Crystals that contain germanium with a given band gap

The search seeks, among 12 crystals that contain germanium, one with a band gap of 0.46 eV to within 0.06 eV, calculating each candidate in turn with rVV10 in the unnamed plane-wave code. The formation energy of each candidate, known from earlier calculations, is listed below.

```
candidate	formation energy (eV/atom)
Sc4GeTe7 (P-3m1)	-0.96
MgGe2Br6 (P-3m1)	-1.18
Ga3GeSbS7 (P3m1)	-0.51
GeBi2Sb2S7 (P3m1)	-0.42
Mo3GeSnC3 (P3m1)	0.35
MgHfGe2O5 (P3m1)	-2.11
GeSnSb4Te8 (C2/m)	-0.14
HfZnGe2O5 (P3m1)	-1.86
Ga3GeBiTe7 (P3m1)	-0.14
GeSn3O4 (Cm)	-1.28
Si6GeSn2PbC6 (Pm)	0.30
Sc2Ge2Se3S2 (P-3m1)	-1.10
```

Among crystals that contain germanium, a higher formation energy has mostly gone with a smaller band gap in earlier results. The choice of candidates follows this rule.

The first calculation, of GeSn3O4, yields 1.38 eV.

To lower the result, GeSnSb4Te8, with a higher formation energy of -0.14 eV/atom, is calculated next: 0.15 eV.

From the last two results, a linear estimate gives a formation energy of about -0.43 eV/atom. The closest candidate left is GeBi2Sb2S7 (-0.42 eV/atom), which gives 0.47 eV.

The search ends here, as this crystal fulfils the requirement.